Which of 8 crystals of space group P3 has a band gap of 2.44 eV, to within 0.20 eV? The band gap is calculated for one candidate after another with HSE06 in VASP. Before these calculations, all structures were relaxed with r2SCAN.

The mean atomic mass is already known for each candidate and is listed below.

```
candidate         mean atomic mass (u)
Si3GeO8                             24
Si2GeSnO8                           31
Sc3Al3Ga2B4N12                      24
MgBe4CdTe6                          78
Zr2HfW3N6                           83
ZrHf2W3N6                           90
TiSi3O8                             22
Sc3Al3Ga3In2BN12                    35
```

For crystals of space group P3, earlier results indicate that band gap mostly falls where mean atomic mass is higher. The search uses this to pick candidates.

The search begins with Si3GeO8, which gives 6.71 eV. Since the result is too high, MgBe4CdTe6 is chosen next for its higher mean atomic mass of 78 u, and it gives 2.87 eV. From the last two results, a straight line points to a mean atomic mass of about 84 u. Closest to that is Zr2HfW3N6, with 83 u, which gives 0.00 eV. After three runs, the search has not found the wanted crystal. The results so far, together with the rule that guided the search, place its mean atomic mass between 78 u and 83 u, yet none of the untried candidates falls in that range. The closest result came from MgBe4CdTe6, with 2.87 eV.